### Screening crystals that contain fluorine by band gap

The question is which of 9 crystals that contain fluorine has a band gap of 6.75 eV, within 0.20 eV. We calculate the band gap one candidate at a time with HSE06 in the unnamed plane-wave code. The mean atomic mass of each candidate is already known and is listed below.

| candidate | mean atomic mass (u) |
|---|---|
| RbZnF3 (cubic perovskite) | 41.6 |
| KMgF3 (cubic perovskite) | 24.1 |
| KF (rock salt) | 29.0 |
| LiF (CsCl type) | 13.0 |
| NiF2 (rutile) | 32.2 |
| SiF4 (I-43m) | 20.8 |
| CsCaF3 (cubic perovskite) | 46.0 |
| CsCdF3 (cubic perovskite) | 60.5 |
| AgF (CsCl type) | 63.4 |

Within crystals that contain fluorine, the band gap is mostly smaller when the mean atomic mass is higher, based on earlier results. We lean on that here.

1. We start with LiF. Its band gap is 10.07 eV.
2. That is too high, so we move to a crystal with a higher mean atomic mass: NiF2, at 32.2 u. It gives 5.49 eV.
3. From the last two runs, a linear estimate suggests a mean atomic mass near 26.9 u. KF is closest among the rest at 29.0 u, and it comes out at 8.07 eV.

No hit this time. With a target of 6.75 eV and the rule we searched by, the mean atomic mass we need lies between 29.0 u and 32.2 u, and none of the untried candidates falls inside it. This is after three runs. The closest value on record is NiF2's, 5.49 eV.